Target: an elastic constant C12 of 34.78 GPa, within 3.00 GPa. Candidates: 9 crystals that contain potassium. Each is calculated with r2SCAN in the unnamed code, one at a time.

The volume per atom of each candidate is known from earlier calculations:

```
candidate	volume per atom (Å³)
Rb2KTa3O9 (P3m1)	13.1
K3NaTe2O8 (P-3m1)	17.3
K2SeBr6 (Fm-3m)	32.2
KPdF3 (cubic perovskite)	15.2
K2TaBiO6 (Fm-3m)	13.5
K4CdP2 (R-3m)	36.1
KLaSn2O6 (P4/mmm)	13.4
Rb2KTa2NbO9 (P3m1)	13.2
KLaSn2O6 (Fm-3m)	13.3
```

For crystals that contain potassium, a larger volume per atom mostly goes with a lower elastic constant C12. The choice of candidate follows this.

1. The first candidate is K3NaTe2O8. Its elastic constant C12 comes out at 20.75 GPa.
2. Too low. Next is K2TaBiO6, whose volume per atom is smaller at 13.5 Å³. The result is 59.54 GPa.
3. A linear estimate from the last two results gives a volume per atom of about 15.9 Å³. The closest remaining candidate is KPdF3 (15.2 Å³), which gives 54.11 GPa.

Result: none found. The search rule and the data collected place the volume per atom of the wanted crystal between 15.2 Å³ and 17.3 Å³. Every candidate not yet tried lies outside this range. The closest value was K3NaTe2O8's, at 20.75 GPa.